## A crystal with the wanted surface energy among films with (100) faces that contain copper

Which of these 12 films with (100) faces that contain copper has a surface energy of 1.388 J/m², within 0.050 J/m²? The surface energy is calculated with EAM in LAMMPS 22 Jul 2025, one candidate at a time. From earlier calculations, the candidates have the following values of mean nearest-neighbour distance:

| candidate | crystal structure | film | mean nearest-neighbour distance (Å) |
|---|---|---|---|
| Al4CuPt(100) | I422 | 12.2 Å | 2.60 |
| Ni2Cu3(100) | C2/m | 3.6 Å | 2.47 |
| Co2Cu4Ag(100) | C2/m | 15.8 Å | 2.52 |
| CoCu(100) | C2/m | 4.0 Å | 2.49 |
| Al4Cu3(100) | C2/m | 17.4 Å | 2.56 |
| Al2Cu(100) | C2/m | 4.0 Å | 2.63 |
| CoCu4(100) | C2/m | 3.7 Å | 2.47 |
| CuAu(100) | Pmmn | 4.2 Å | 2.53 |
| CoNiCu(100) | I4mm | 4.9 Å | 2.43 |
| CuAu2Pt3(100) | C2/m | 17.3 Å | 2.67 |
| Ni2Cu5(100) | C2/m | 8.2 Å | 2.51 |
| NiCu2Ag(100) | I-4m2 | 3.7 Å | 2.54 |

For films with (100) faces that contain copper, earlier results point to a rule: a larger mean nearest-neighbour distance usually means a lower surface energy. That guides the choice of candidates.

1. First up is Co2Cu4Ag(100). Its surface energy comes out at 1.805 J/m².
2. That is too high, so next comes a crystal with a larger mean nearest-neighbour distance: Al4CuPt(100), at 2.60 Å. It gives 1.253 J/m².
3. A straight line through the last two results puts the target at a mean nearest-neighbour distance of about 2.58 Å. Of the crystals left, Al4Cu3(100) comes nearest (2.56 Å) and gives 1.214 J/m².
4. That went the wrong way: Al4Cu3(100) is further from the target, which shows that the mean nearest-neighbour distance doesn't decide everything. We carry on. Since that is too low, we pick CuAu(100), whose mean nearest-neighbour distance is smaller at 2.53 Å. Its result is 1.727 J/m².
5. The last two results, joined by a straight line, point to a mean nearest-neighbour distance near 2.55 Å. Of the remaining crystals, NiCu2Ag(100) fits best (2.54 Å). Its result is 1.353 J/m².

So this is the crystal we were looking for.